**The thickness of a film with (10-11) faces at which CaMg2Sb2 (P-3m1) reaches a chosen electron affinity**

We look for the thickness of a film with (10-11) faces that brings the electron affinity of CaMg2Sb2 (P-3m1) to 3.82 eV, allowing a deviation of 0.01 eV. The runs are PBE calculations carried out in CP2K 2026.2. The crystal structures had been relaxed beforehand with a different method, r2SCAN. Here the available settings are 7.1, 10.6, 14.2 and 17.7 Å, and results exist for no others.

The search opens with a run at 10.6 Å, which gives 3.85 eV. This is too high, and with a single run it is not clear which way to go, so a second run is made at 7.1 Å. It gives 3.82 eV. That is close enough to the target, and the search is complete after two runs.